### Finding the biaxial strain in the (001) plane that gives SrTiO3 (I4/mcm) a target minimum direct gap

We want the minimum direct gap of SrTiO3 (I4/mcm) to come to 2.029 eV, give or take 0.010 eV, and we look for the biaxial strain in the (001) plane that does this. Each run is a PBEsol calculation in FLEUR MaX-R8.1. Only -3, -2, -1 and 0 % can be chosen as settings for a run.

Our first calculation is at 0 %. It gives 1.946 eV. The first run used a setting at one end of the range, and its value came out too low. That leaves only settings on one side, so the next run uses -2 %, which gives 2.119 eV. A linear estimate from the last two runs puts the target near -1.0 %. We run at -1 %, the closest available setting, and get 2.032 eV. This matches the target of 2.029 eV within the tolerance, so the search stops after three runs.

The table below lists every run described above, in the order in which it was made.

| strain (%) | minimum direct gap (eV) |
|---|---|
| 0 | 1.946 |
| -2 | 2.119 |
| -1 | 2.032 |